### The maximum zone-centre phonon frequency without LO shift of crystals of space group Pm that contain germanium and the choice of a candidate

Which of 8 crystals of space group Pm that contain germanium has a maximum zone-centre phonon frequency without LO shift of 437.71 cm⁻¹, within 20.00 cm⁻¹? The maximum zone-centre phonon frequency without LO shift is calculated with PET-MAD-S 1.6 in UPET for one candidate at a time. The table below lists the mean nearest-neighbour distance of each candidate, taken from calculations made earlier.

```
candidate,mean nearest-neighbour distance (Å)
Si5Ge4PbC2,2.170
Zr4GeP7,2.609
ZrIr3Si3Ge,2.440
ZrTiSiGe,2.582
Zr4GeAs7,2.729
K2GeSnI6,2.978
Si3Ge2SnC2,2.071
Si4GeSnN8,1.764
```

Earlier results for crystals of space group Pm that contain germanium show that those with a larger mean nearest-neighbour distance mostly have a lower maximum zone-centre phonon frequency without LO shift. This relation guides the choice among the candidates.

1. The first candidate is ZrTiSiGe, whose maximum zone-centre phonon frequency without LO shift comes out as 369.43 cm⁻¹.
2. The result is too low. The next candidate therefore has a smaller mean nearest-neighbour distance: ZrIr3Si3Ge, at 2.440 Å, which gives 440.13 cm⁻¹.

It is thus the crystal that was looked for.